At which pressure does the Fermi velocity of AgIrW2 (Pmm2) reach 4.15 ×10⁵ m/s, within 0.01 ×10⁵ m/s? We answer this with calculations using LAK in VASP. The crystal structures themselves come from an earlier relaxation with PBE, a separate method. Only the settings 0, 3, 6 and 12 GPa can be used for the runs, so we have to pick from this list.

We start at 0 GPa and get 4.10 ×10⁵ m/s. Here is what we know so far: the first run used the end of the range, and its value is too low. The remaining settings all lie on one side of it. Trying 6 GPa next, we get 4.18 ×10⁵ m/s.

The linear estimate from the last two runs is about 3.8 GPa. The closest setting we can use is 3 GPa, which gives 4.14 ×10⁵ m/s. This falls within the tolerance, so the search is finished.